Target: an electron affinity of 5.4 eV, within 0.1 eV. Candidates: 9 sheets that contain thallium. Each is calculated in turn with rev-vdW-DF2 in VASP. Each candidate's band gap is already known from earlier calculations, as listed below.

| candidate | form | band gap (eV) |
|---|---|---|
| TlAuI4 | single layer | 0.696 |
| TlI | 2 layers | 2.288 |
| AlTlBr4 | 2 layers | 2.590 |
| Al2InTlBr8 | single layer | 2.364 |
| Tl2O | 4 layers | 0.812 |
| Tl4O3 | single layer | 1.133 |
| TlF | 2 layers | 3.234 |
| Ti2Tl2AsPSe10 | single layer | 0.920 |
| TlGeF3 | 2 layers | 3.444 |

Among sheets that contain thallium, a larger band gap has mostly gone with a smaller electron affinity in earlier results. The choice follows this trend.

The search starts with AlTlBr4, which gives 4.1 eV. That is too low, so the next candidate has a smaller band gap: Tl4O3, at 1.133 eV. It gives 3.7 eV. The result for Tl4O3 moved away from the target, against the rule of thumb. So the band gap is not all that counts. The search continues. Since the value is too low, TlAuI4 is tried next for its smaller band gap of 0.696 eV. It gives 5.4 eV. That matches 5.4 eV within the tolerance. The search stops after three runs.